Which thickness of a film with (101) faces gives ZrO2 (P4_2/nmc) a minimum direct gap of 3.818 eV, within 0.010 eV? We find out by calculation with PBEsol in the unnamed plane-wave code. Runs are available only at 5.9, 8.8, 11.8 and 14.7 Å.

We begin at 11.8 Å. The result is 3.766 eV. This value is too low. One run does not show which way to go. So a second run is made at 8.8 Å, and it gives 3.816 eV. That result is close enough to the target of 3.818 eV. The search stops here.